The task is to locate the biaxial strain in the (001) plane for which the density of Hf3Co4Ni2Si6 (F222) equals 8.91 g/cm³, with a tolerance of 0.01 g/cm³. All runs use PBEsol in GPAW. Runs can be carried out at -0.5, 0, +0.5 and +1 %, and at no other settings.

The first run, at +1 %, gives 8.79 g/cm³. It is known that stretching a crystal usually lowers its density. With the current value too low, the search therefore continues at +0.5 %, where the result is 8.85 g/cm³.

Drawing a straight line through the two most recent results puts the target near 0.00 %. The closest setting that can be used, 0 %, yields 8.91 g/cm³. With this value inside the tolerance, no further runs are needed.